Calculations with PBEsol in GPAW are used to find the share of Sr replaced by Li at which Sr (bcc) has a volume per atom of 21.7 Å³, within 2.0 Å³. Runs are restricted to 0, 25, 50, 75 and 100 %.

The initial calculation is performed at 25 % and yields 45.5 Å³. The value lies above the target. To establish the direction, a further run is made at 75 %, which gives 29.6 Å³. From a straight line through the two most recent results, the target is expected near 100 %. At 100 %, the closest available setting, 20.4 Å³ is obtained. With this, 21.7 Å³ is reached within the tolerance, and no further setting is tried.